The goal is to find, among 8 crystals of space group P-4m2, a crystal whose mean nearest-neighbour distance is 2.290 Å to within 0.010 Å. The mean nearest-neighbour distance was computed with SevenNet-l3i5 in SevenNet, candidate by candidate.

The mean atomic mass is already known for every candidate:

```
candidate      mean atomic mass (u)
RbScCuN2                         44
HgCdTe2                         142
VFeNi3Pd3                        75
YNbS2O2                          46
AlInSbP                          74
Hf4Si2GeSnO16                    51
FeNi3Pt4                        127
Hg4TeS3                         128
```

What helps here is that, in earlier results for crystals of space group P-4m2, a higher mean atomic mass has mostly come with a larger mean nearest-neighbour distance. So the mean atomic mass can guide which one to check.

The first calculation is for AlInSbP. It gives 2.576 Å. Too high. Moving to a lower mean atomic mass, the next candidate is RbScCuN2 (44 u), which gives 2.295 Å. This crystal fits 2.290 Å, which means the search is over after two runs.